At which biaxial strain in the (0001) plane does the strain normal to the plane of ScGa2InO6 (R3) come to 0.7 %, within 0.1 %? We answered this with PBEsol calculations in VASP. Only -1.5, -0.75, +0.75 and +1.5 % are available as settings for the runs.

Starting at +1.5 %, we obtain -1.3 %.

The current result is too low. Because a crystal that is stretched in a plane usually gets thinner across it, the search moved to +0.75 %, which gave -0.7 %.

A straight line through the last two runs reaches the target at about -1.00 %. The nearest available setting is -0.75 %, which gives 0.7 %.

The search stops here, since the result matches 0.7 % within the tolerance.